At what pressure does the lattice parameter a of Ta3VO10 (Pm) come to 3.82 Å, within a tolerance of 0.01 Å? Calculations with PBEsol in Quantum ESPRESSO 7.5 are used to find out. For this question the available runs cover 0, 5, 10, 15 and 20 GPa only.

The first run, at 0 GPa, gives 3.88 Å.

Given that pressure usually shortens the lattice parameters, a result that is too high calls for a move toward 10 GPa. The run there gives 3.82 Å.

This result lies within the tolerance, and the search ends.